## Screening of crystals that contain indium for a prescribed maximum zone-centre phonon frequency without LO shift

This search determines which of 12 crystals that contain indium reaches a maximum zone-centre phonon frequency without LO shift of 477.80 cm⁻¹ within 20.00 cm⁻¹. The maximum zone-centre phonon frequency without LO shift is obtained with SevenNet-0 in SevenNet 0.13.0, for one candidate per run. The following table gives the mean atomic mass of every candidate, which is available in advance.

| candidate | mean atomic mass (u) |
|---|---|
| InCuAgRh (Pmmm) | 97.29 |
| Al5InAs6 (Pmm2) | 58.27 |
| CaInAsSe (R3m) | 77.20 |
| Zr3InN4 (Pm-3m) | 55.57 |
| Nb2InC (P6_3/mmc) | 78.16 |
| In2Pd3Bi2 (C2/m) | 138.12 |
| GaIn3Sb2As2 (P3m1) | 100.94 |
| GaInS2 (I222) | 62.17 |
| ScInCu2O4 (P2/m) | 43.86 |
| GaInP2 (P-4m2) | 61.62 |
| ScInCdO4 (R3m) | 48.03 |
| AlInO3 (cubic perovskite) | 37.96 |

Earlier results for crystals that contain indium show that those with a higher mean atomic mass mostly have a lower maximum zone-centre phonon frequency without LO shift. This guides the choice of candidates.

The first candidate is GaInP2. Its maximum zone-centre phonon frequency without LO shift is 311.41 cm⁻¹.

Below target. Selecting a lower mean atomic mass: AlInO3, mean atomic mass 37.96 u, result 731.70 cm⁻¹.

A straight line through the last two results puts the target at a mean atomic mass of about 52.25 u. Of the remaining candidates, Zr3InN4 (55.57 u) comes nearest. It gives 389.06 cm⁻¹.

Joining the last two results by a straight line gives a mean atomic mass of about 51.01 u for the target. The closest candidate left is ScInCdO4, at 48.03 u, which yields 533.26 cm⁻¹.

The search ends here without a candidate. According to the rule that guided it and the values computed so far, the wanted crystal would have a mean atomic mass from 48.03 u to 55.57 u, and none of the candidates not yet computed lies in that interval. Of the crystals computed, ScInCdO4 came closest, at 533.26 cm⁻¹.